Which of 14 crystals that contain zirconium has a density of 2.856 g/cm³, within 0.200 g/cm³? To answer this, the density is calculated for one candidate at a time with PBE in VASP 6.6.1.

The table below gives the mean atomic mass of each candidate, which is available in advance.

```
candidate	structure	mean atomic mass (u)
Zr3PdSe4	I-43m	87
Zr3B5	Pm-3m	41
ZrIn2Te2	P4/mmm	115
Zr2AlN3	P6_3/mmc	42
Zr2Ge	Cmmm	85
Mg6ZrN	F-43m	31
Zr4B	P6/mmm	75
Li3ZrN	P6/mmm	25
Zr3H	P6/mmm	69
ZrS4	Pm-3m	44
ZrO	P-62m	54
Ca3Zr2N	P-4m2	53
ZrPb2O5	P6/mmm	73
ZrSe3	Im-3m	82
```

Earlier results for crystals that contain zirconium show that those with a higher mean atomic mass mostly have a higher density, and this guides the choice. For the first candidate, Zr2AlN3, the density comes out as 6.208 g/cm³. The value is above the target. Moving to a lower mean atomic mass, the search turns to Li3ZrN (25 u), which gives 2.942 g/cm³. With this value inside the tolerance, the search is complete after two runs.